Finding a target minimum direct gap among crystals of three elements

The aim is to find, among 15 crystals of three elements, one with a minimum direct gap of 1.548 eV (tolerance 0.200 eV). Each candidate is calculated in turn with HSE06 in the unnamed code. All calculations use structures relaxed previously with PBEsol.

Known beforehand for each candidate is its mean atomic mass:

```
candidate         structure  mean atomic mass (u)
GeC3O8                   C2                    20
ZrGeO4                 C2/m                    38
HfTiO4                 P2/c                    48
NbSbO4                 Cmmm                    46
HfTiO4               P4/mmm                    48
NbGaO4                P-4m2                    38
WMoO6                  Pmma                    47
HfSnO4               P2_1/m                    60
TiNiSn         half-Heusler                    75
Ca6As3P                R-3m                    50
AlHO2                  Pa-3                    15
Zr3SnO8               Pm-3m                    43
LiScO2             P4_12_12                    21
PbTiO3     cubic perovskite                    61
MgTiO3                 C2/m                    24
```

Previous results for crystals of three elements say that a higher mean atomic mass mostly means a smaller minimum direct gap, at least within this group. The search relies on that. ZrGeO4 first: 5.607 eV. Too high. Moving to a higher mean atomic mass, I ran TiNiSn (mean atomic mass 75 u) and got 1.595 eV. That is close enough to 1.548 eV to be within the tolerance, so this crystal is the one sought.